Target: maximum zone-centre phonon frequency without LO shift = 465 cm⁻¹ ± 30 cm⁻¹. Candidates: 14 crystals of space group P3m1. Method: PBEsol in the unnamed plane-wave code, one candidate per run.

The following table gives the known mean atomic mass of all candidates.

```
candidate  mean atomic mass (u)
MgHfN2                       58
Si2GeSnC2                    45
CaZn5O6                      39
ZrTiMo2N4                    48
TiTaN                        81
TiMo2SiC4                    39
HfCdN2                       80
Hg2TeSe                     152
LiCuHBr                      38
TiRu2MoN4                    50
AlB2SbP2                     39
HgCdTe2                     142
Si7Pb5                      103
InAgAuPd                    132
```

Among crystals of space group P3m1, a higher mean atomic mass has in earlier results mostly gone with a lower maximum zone-centre phonon frequency without LO shift. The choice of candidates follows this rule.

Calculation begins with Hg2TeSe, which gives 161 cm⁻¹. The result falls short of the target. The next candidate has a lower mean atomic mass: Si7Pb5 (103 u), giving 446 cm⁻¹. With this result the crystal matches the target of 465 cm⁻¹ within the tolerance, and the search stops.